The aim is to find the thickness of a film with (11-20) faces at which the electron affinity of AlH3 (R-3c) equals 4.7 eV, within a tolerance of 0.1 eV. The calculations use PBE in Quantum ESPRESSO 7.5. The set of settings at which calculations were possible is limited to 4.5, 6.7, 9 and 11.2 Å.

The first calculation, at 11.2 Å, gives 4.9 eV. A value that is too high at an extreme setting leaves only one direction open. Accordingly, 9 Å was examined next, and it gave 4.7 eV. With this result inside the tolerance, the search is complete after two runs.